At which pressure does Ga2In6Te7S (Amm2) have a lattice parameter a of 6.92 Å, within 0.01 Å? Calculations with r2SCAN in VASP provide the answer. We cannot choose the setting freely, because runs are possible only at 0, 1, 2 and 3 GPa.

Our first run is at 3 GPa. It gives 6.79 Å. As pressure usually shortens the lattice parameters, and the present value is too low, the search moves towards 2 GPa. With this setting we obtain 6.82 Å.

That step was not large enough, although the direction was correct. At 1 GPa, further along, the result is 6.87 Å. A straight line through the last two runs reaches the target at about 0.0 GPa. The nearest setting available is 0 GPa, which gives 6.92 Å. This agrees with the target within the tolerance, which concludes the search.

For reference, the runs described in this section are gathered below, listed in the order in which they were performed.

```
pressure (GPa)  a (Å)
3                6.79
2                6.82
1                6.87
0                6.92
```